For Mg6ZnCdO8 (P2/m), we seek the biaxial strain in the (010) plane at which the minimum direct gap comes to 3.274 eV within 0.009 eV, using r2SCAN calculations in VASP. Calculations are available only at 0, +0.5, +1 and +1.5 %, so the answer must be chosen from these settings.

Starting at 0 % gives 3.464 eV. The opening run, at the outermost setting, returned a value that is too high. The remaining candidates all lie on one side of it, so +1 % follows, with a result of 3.352 eV.

A straight line through the two latest results gives about +1.70 % for the target. The nearest available setting, +1.5 %, yields 3.278 eV. The target of 3.274 eV is thereby reached within the tolerance, after three runs in total.